This entry determines, by calculations with rev-vdW-DF2 in CP2K, the pressure that brings the mean nearest-neighbour distance of Ni7PtSi8 (Cm) to 2.294 Å within 0.001 Å. The available runs are limited to the settings 0, 2.5, 5 and 7.5 GPa.

The initial run is made at 2.5 GPa and gives 2.285 Å.

It is known that pressure usually brings the atoms closer together. With the current value too low, the appropriate next setting is therefore 0 GPa, giving 2.293 Å. The result meets the target within the tolerance, and the search stops here, after two runs.